The task is to pick out, from 10 sheets that contain hydrogen, a crystal whose ionisation energy is 5.49 eV within 0.06 eV. Each candidate is calculated in turn with HSE06@PBE, using GPAW. The relaxation of the structures was done separately, with r2SCAN+D3(BJ), before these calculations.

The table below lists the band gap for each candidate, taken from earlier calculations.

| candidate | form | band gap (eV) |
|---|---|---|
| SiH | 2 layers | 2.84 |
| CaH2O2 | 3 layers | 5.37 |
| Mg2H2O3 | single layer | 4.25 |
| LiHO | single layer | 5.62 |
| CdH2O2 | 3 layers | 3.52 |
| AlHO2 | 2 layers | 6.03 |
| MgCdH4O4 | 2 layers | 4.10 |
| ZnCdH4O4 | single layer | 3.97 |
| SnH4N2F2 | 2 layers | 4.81 |
| ZnH2O2 | 4 layers | 4.22 |

Among sheets that contain hydrogen, a larger band gap has mostly gone with a higher ionisation energy in earlier results. That helped decide which candidate to try.

First came LiHO. Its ionisation energy came out at 6.56 eV. Since the result is above the target, I moved to a smaller band gap and took ZnCdH4O4 (3.97 eV), which gave 5.53 eV. That matches the target of 5.49 eV within the tolerance, so this is the crystal I was looking for. It took two runs to find it.